Which of 10 crystals that contain germanium has an effective hole mass of 1.40 mₑ, within 0.07 mₑ? The effective hole mass is calculated with r2SCAN+rVV10 in VASP 6.6.1, one candidate at a time.

The band gap of each candidate is known from earlier calculations:

| candidate | band gap (eV) |
|---|---|
| Ge2N2O (Imm2) | 3.2 |
| GeSb2Te2Se2 (R3m) | 0.6 |
| HfTa2GeO8 (Pmm2) | 1.0 |
| CaLi2GeO4 (I-42m) | 4.9 |
| Mg2SiGeAs4 (I-4) | 1.4 |
| HfGeSn2O8 (Pmm2) | 1.5 |
| SiGe3 (P-4m2) | 0.6 |
| ScGe2SbTe5 (P3m1) | 0.4 |
| Sc2Ge2Te5 (P-3m1) | 0.8 |
| GeSiC2 (P-4m2) | 1.8 |

Earlier results for crystals that contain germanium show that a larger band gap mostly goes with a larger effective hole mass. This guides the choice among the candidates.

The first candidate is GeSiC2, with an effective hole mass of 0.40 mₑ.

This is too low, so a crystal with a larger band gap comes next: Ge2N2O, with 3.2 eV. It gives 1.37 mₑ.

With the result inside the tolerance of the target, this crystal is the one sought. The search took two runs.